For ZnO (zinc blende), the thickness of a film with (110) faces was sought at which the mean nearest-neighbour distance equalled 1.928 Å to within 0.002 Å. The mean nearest-neighbour distance was calculated with PBE using VASP 6.6.1. Only the settings 6.5, 8.2, 9.8 and 11.5 Å were accessible to the calculations.

The initial setting was 9.8 Å, for which 1.952 Å was obtained.

Being too high, the result called for a second run, since one run alone did not indicate the direction. At 8.2 Å, the value was 1.947 Å.

Although the previous step moved towards the target, it fell short, and a run at 6.5 Å followed. The result was 1.929 Å.

This met the target of 1.928 Å within the tolerance, and no further runs were made.